Tuning the band gap of LiC (Immm) by strain along [001] under uniaxial stress

The question was at which strain along [001] under uniaxial stress the band gap of LiC (Immm) reaches 3.346 eV, within 0.007 eV. We answered it with PBE calculations in VASP 6.6.1. Only the settings -1.5, 0, +1.5 and +3 % were available for the runs.

The first run, at 0 %, gave 3.296 eV. The value fell short of the target. To find the direction, we added a run at +3 % and obtained 3.209 eV. A linear estimate from the last two runs gave about -1.7 %. At -1.5 %, the nearest available setting, the result was 3.345 eV. This was close enough to 3.346 eV, which ended the search after three runs.